The aim is to find the share of Ge replaced by Sn at which GeBiSbSe4 (single layer) has a lattice parameter a of 4.1375 Å within 0.0030 Å, using MACE-MPA-0 calculations in MACE. Runs are available only at 0, 33.3, 66.7 and 100 %.

A first calculation at 0 % yields 4.0855 Å.

A run at one limit of the range gave a value that is too low. The search can only move inward from there. Next comes 66.7 %, with a result of 4.1374 Å.

The value falls inside the tolerance, and the search ends here.